Here we're looking for the share of Zn replaced by Cd that gives ZnTe (wurtzite) a lattice parameter c of 7.4050 Å, within 0.0200 Å. The calculations are done with AM05 in SIESTA. We can only run it at 0, 16.7, 66.7, 83.3 and 100 %, so those are the settings to pick from.

At 0 %, the result is 7.1045 Å. Here the first run already used the outermost setting and landed too low. With only one side left to try, we take 66.7 %, and the result is 7.3937 Å. This result meets the target within the tolerance, and with two runs made, we're finished.